The task is to pick out, from 13 crystals that contain copper, one with a density of 5.32 g/cm³ within 0.30 g/cm³. The candidates are calculated singly with PBEsol in ABINIT.

For guidance we have the mean atomic mass of all candidates, as follows:

```
candidate,mean atomic mass (u)
Na2CuAuO4 (Amm2),46
MgCuBi (half-Heusler),99
In2CuAgSe4 (I-4),90
Cs2CuAuO4 (Amm2),74
AlCuWMo (F-43m),93
LiCuI2 (Pmn2_1),81
Rb2CuAuO4 (Amm2),62
Al2CoCu (Heusler),44
CuPt (WC type),129
Al2CuAgSe4 (I-4),68
K2CuAuO4 (Amm2),50
HfInCu2 (Heusler),105
CuBiO2 (P2_1/m),76
```

Earlier results for crystals that contain copper show that those with a higher mean atomic mass mostly have a higher density. We use this to guide the choice.

We began with CuBiO2, whose density comes out at 7.96 g/cm³. That is too high, so we moved to a crystal with a lower mean atomic mass: K2CuAuO4, at 50 u. It gives 4.55 g/cm³. A linear estimate from the last two results points to a mean atomic mass near 56 u. The nearest remaining candidate is Rb2CuAuO4 (62 u), which gives 5.01 g/cm³. From the last two points, a straight line suggests a mean atomic mass of about 70 u. We picked Al2CuAgSe4, the closest remaining candidate at 68 u, and got 4.95 g/cm³. With Al2CuAgSe4, the value went the wrong way. So the mean atomic mass is only part of the picture, and we continue. Since we fell short, the next candidate is Cs2CuAuO4, whose mean atomic mass is higher at 74 u. It comes out at 5.36 g/cm³. This crystal meets the target of 5.32 g/cm³, which completes the search.